This search asks which of 15 crystals of four elements reaches a mean nearest-neighbour distance of 2.3708 Å, within 0.0500 Å. We use PBE in the unnamed code and calculate one candidate at a time.

The table below gives the known mean atomic mass of each candidate.

| candidate | structure | mean atomic mass (u) |
|---|---|---|
| ZrTi2Nb2N5 | Imm2 | 44.3 |
| Co3IrSiGe | Pm | 78.3 |
| Al2GaBiSb4 | P-4m2 | 102.5 |
| LaNi2GeSn | I4mm | 89.5 |
| Ba2NbPbO6 | Amm2 | 67.1 |
| Zr2HfNbO8 | Pmm2 | 48.5 |
| MgPb4Te2Se3 | R3m | 134.5 |
| VAu3Se3S | R3m | 113.9 |
| Cs2InCuI6 | Fm-3m | 120.6 |
| Gd2AlGaO6 | R-3 | 50.7 |
| Na4MgInPb2 | P-6m2 | 80.7 |
| Zr3RuW2Si3 | Amm2 | 91.9 |
| Ba2YCo4O8 | Cmmm | 48.5 |
| FeCoNiPt | P4/mmm | 92.1 |
| Mg4SiSn3N8 | P3m1 | 37.1 |

For crystals of four elements, earlier results show that the mean atomic mass and the mean nearest-neighbour distance mostly rise together, so that a higher mean atomic mass goes with a larger mean nearest-neighbour distance. We used this trend to pick the next candidate. We start with Zr2HfNbO8. Its mean nearest-neighbour distance is 2.0655 Å. This is too low, so we next take a crystal with a higher mean atomic mass: Ba2NbPbO6, whose mean atomic mass is 67.1 u. It gives 2.1399 Å. If the result changes linearly with the mean atomic mass through the last two points, the target lies at about 124.8 u. We therefore take Cs2InCuI6, whose mean atomic mass of 120.6 u is the closest left, and get 3.1420 Å. The last two results define a straight line, which meets the target at a mean atomic mass of about 79.4 u. Of the remaining candidates, Co3IrSiGe with 78.3 u is nearest to this, and it gives 2.3630 Å. So this is the crystal that was sought, and the search ends at this point.